Out of 17 films with (100) faces, we want the one with an ionisation energy of 5.3 eV, within 0.1 eV. Calculations use HSE06@PBE in GPAW 26.7.0 and treat one candidate at a time. Before the calculations, all structures were relaxed with a different method, r2SCAN. The band gap of every candidate is already known from previous calculations. The values are collected here:

<table>
<tr><th>candidate</th><th>crystal structure</th><th>film</th><th>band gap (eV)</th></tr>
<tr><td>Pb4TeSeS2(100)</td><td>C2/m</td><td>14.0 Å</td><td>1.7</td></tr>
<tr><td>Cd2SeS(100)</td><td>Pmn2_1</td><td>8.6 Å</td><td>2.3</td></tr>
<tr><td>Ga2O3(100)</td><td>C2/m</td><td>6.0 Å</td><td>3.9</td></tr>
<tr><td>MgCd2S3(100)</td><td>Pmn2_1</td><td>4.1 Å</td><td>3.5</td></tr>
<tr><td>LaHS(100)</td><td>P4/nmm</td><td>4.1 Å</td><td>3.7</td></tr>
<tr><td>GaAlAs2(100)</td><td>Pmn2_1</td><td>6.0 Å</td><td>0.9</td></tr>
<tr><td>GaAlN2(100)</td><td>Pca2_1</td><td>10.9 Å</td><td>3.4</td></tr>
<tr><td>CdHgS2(100)</td><td>Pmn2_1</td><td>8.5 Å</td><td>2.2</td></tr>
<tr><td>ZnCdHgTe3(100)</td><td>Imm2</td><td>9.0 Å</td><td>1.8</td></tr>
<tr><td>Al2GaSb2As(100)</td><td>Imm2</td><td>8.6 Å</td><td>1.5</td></tr>
<tr><td>KAuS(100)</td><td>Cmcm</td><td>15.7 Å</td><td>3.0</td></tr>
<tr><td>Pb2SeS(100)</td><td>P4/nmm</td><td>4.3 Å</td><td>2.2</td></tr>
<tr><td>Cs2PdI6(100)</td><td>I4/mmm</td><td>8.9 Å</td><td>1.7</td></tr>
<tr><td>Li2GeO3(100)</td><td>Cmc2_1</td><td>4.8 Å</td><td>5.5</td></tr>
<tr><td>InAlN2(100)</td><td>Pna2_1</td><td>8.6 Å</td><td>2.1</td></tr>
<tr><td>Al2B3As5(100)</td><td>C2</td><td>12.4 Å</td><td>1.4</td></tr>
<tr><td>AlGa2N3(100)</td><td>Cmc2_1</td><td>4.7 Å</td><td>2.7</td></tr>
</table>

Earlier results for films with (100) faces show that those with a larger band gap mostly have a higher ionisation energy. We use this to decide which candidate to try next.

The first calculation, for GaAlN2(100), gives 6.5 eV.

That is too high, so the next candidate has a smaller band gap: ZnCdHgTe3(100), with 1.8 eV. It gives 5.5 eV.

A linear estimate from the last two points suggests a band gap near 1.5 eV. The closest remaining candidate is Al2GaSb2As(100), at 1.5 eV, which gives 5.3 eV.

We have found the crystal we were looking for, after three runs.